This section searches for the biaxial strain in the (001) plane at which V3WO8 (Cmmm) has an in-plane stress of 4.58 GPa, within 0.90 GPa. The runs use r2SCAN in VASP 6.6.1. Results are available for -2, -1, +1 and +2 %, and nowhere in between.

The first run, at −2 %, gives −8.86 GPa. The value so far is too low. Since more stretching needs more tensile stress, the next run uses −1 %, which gives −4.37 GPa. A linear estimate from the previous two runs gives about +1.0 %. Next comes +1 %, the nearest available setting, with 4.22 GPa. Since this lies within the tolerance of the target, no further runs are needed.

Each run mentioned so far is given below, in order of execution.

\begin{tabular}{lr}
\hline
strain (\%) & in-plane stress (GPa) \\
\hline
-2 & -8.86 \\
-1 & -4.37 \\
1 & 4.22 \\
\hline
\end{tabular}